The target is a volume per atom of 12.56 Å³ for Al2NiCu (P4/mmm), within 0.01 Å³. The setting to vary is biaxial strain in the (100) plane. Each run uses MACE-MPA-0 in MACE. The settings at which a calculation may be performed are restricted to -1, -0.5, 0, +0.5 and +1 %.

Start at 0 %. The result is 12.49 Å³. So far the result was too low. It is known that stretching a crystal usually gives it more volume. That pointed to +0.5 % as the next setting. The run gave 12.52 Å³. A linear estimate from the last two runs points to about +1.17 %. The run at +1 % is the nearest possible. Its value is 12.56 Å³. This result is within the tolerance. In total the search used three runs.